**Finding the share of Te replaced by Se at which BaTe (rock salt) reaches a given lattice parameter a**

Using MACE-MPA-0+D3(BJ) in MACE 0.3.16, we search for the share of Te replaced by Se at which the lattice parameter a of BaTe (rock salt) lies within 0.020 Å of 6.709 Å. Only the settings 0, 25, 50, 75 and 100 % are open to calculation, so the search proceeds over this list alone.

A first calculation at 0 % yields 6.992 Å. With the first setting taken from one end of the range, the value it gives is too high, and so the search can only continue in one direction. Moving on to 25 %, we obtain 6.899 Å. If the last two results are joined by a straight line, the target falls at about 76 %. We calculate at 75 %, the available setting nearest to it, and get 6.703 Å. This meets the target: at 75 % the value is 6.703 Å, after three runs in all.

All of the runs described above appear in the following table, kept in their original order.

| share replaced (%) | a (Å) |
|---|---|
| 0 | 6.992 |
| 25 | 6.899 |
| 75 | 6.703 |